What biaxial strain in the (001) plane gives MgHgI4 (P-4m2) the strain normal to the plane we are after

The aim was a strain normal to the plane of −1.45 % for MgHgI4 (P-4m2), within 0.20 %, by adjusting the biaxial strain in the (001) plane. All runs were PBE+D3(BJ) calculations in GPAW. The calculations can only be run at -1.5, -0.75, +0.75 and +1.5 %.

A first calculation at +1.5 % came out at −2.05 %. Because a crystal that is stretched in a plane usually gets thinner across it, a value that is too low tells you which side of the range to search. I therefore went to −0.75 % and got 0.95 %.

Fitting a straight line to the last two runs points to about +1.05 %. The run at +0.75 %, as close to that as the settings allow, gave −1.01 %. So the search ends without a match. The target, −1.45 %, falls between the results for the neighbouring settings +0.75 % and +1.5 %, and neither is within the tolerance. The closest result is −1.01 %, for +0.75 %. On a straight line between the two, the target would be met at about +1.07 %.

I've listed every run below in the order it was carried out.

| strain (%) | normal strain (%) |
|---|---|
| 1.5 | −2.05 |
| −0.75 | 0.95 |
| 0.75 | −1.01 |